The task is to find a share of Ga replaced by Al for Ga2O3 (R-3c). At that share of Ga replaced by Al, the lattice parameter c should be 13.4627 Å, within 0.0200 Å. Calculations with PET-MAD-S 1.6 in UPET 0.3.1 answer this. The settings at which a calculation may be performed are restricted to 0, 25, 50, 75 and 100 %.

The first run is at 50 %. It gives 13.1946 Å. The value is below the target. The direction is not yet known. A second run at 75 % gives 13.1086 Å.

That step was in the wrong direction. So 25 %, on the other side, is next. It gives 13.3339 Å. The result came closer to the target. The next run moves further, to 0 %. It yields 13.4540 Å. The value is close enough to the target. No further runs are needed.